## Selecting from crystals of space group Pm-3m that contain selenium on the basis of formation energy

Using VASP at the AM05 level, we calculate the formation energy of 9 crystals of space group Pm-3m that contain selenium one at a time until a value of -0.44 eV/atom, within 0.01 eV/atom, is found.

Earlier calculations provide the volume per atom for every candidate, as summarised in the following table.

\begin{tabular}{lr}
\hline
candidate & volume per atom (Å³) \\
\hline
Cd4Se3S & 21.90 \\
Al3InSe4 & 21.07 \\
Sn4Se3S & 25.80 \\
Pb4Se3S & 27.93 \\
Ge4Se3S & 21.01 \\
Hg4Se3S & 22.41 \\
AlIn3Se4 & 23.64 \\
SnPb3Se4 & 28.20 \\
Sn3PbSe4 & 27.01 \\
\hline
\end{tabular}

The choice of candidates is guided by the observation, from earlier results for crystals of space group Pm-3m that contain selenium, that a larger volume per atom tends to coincide with a lower formation energy.

1. The initial calculation, for SnPb3Se4, returns a formation energy of -0.50 eV/atom.
2. With the value too low, a smaller volume per atom is sought, and Sn3PbSe4 (27.01 Å³) is selected. It returns -0.44 eV/atom.

Agreement with -0.44 eV/atom is achieved within the tolerance, identifying this crystal as the one sought.